We look for the share of Ti replaced by W that gives Ti3VO8 (Cm) a formation energy of −2.643 eV/atom, within 0.050 eV/atom, using PBEsol calculations in the unnamed code. The settings that can be run are 0, 33.3, 66.7 and 100 %, and nothing in between.

A first calculation at 0 % yields −2.932 eV/atom. Since the starting setting was an extreme one and its result came out too low, the search can only move in one direction. Trying 66.7 % gives −2.323 eV/atom. The last two runs, joined by a straight line, point to about 32 %. At 33.3 %, the nearest setting available, the result is −2.623 eV/atom. That is close enough to −2.643 eV/atom to lie within the tolerance, so the search stops after three runs.